The task is to find the strain along [010] under uniaxial stress at which Si2GeN4 (P2_1/m) has a band gap of 3.751 eV, within 0.001 eV. I use PBEsol calculations in GPAW 26.7.0 for it. Keep in mind that the setup allows -1.6, -0.8, 0, +0.8 and +1.6 % and nothing else.

The first result, at 0 %, is 3.679 eV.

Too low so far, and one point does not show which way to move. A second run at +0.8 % gives 3.598 eV.

Going by a straight line through the last two points, the target lies at about -0.71 %. So I take -0.8 %, the nearest setting, which gives 3.751 eV.

That result is close enough to 3.751 eV, and the search ends after three runs.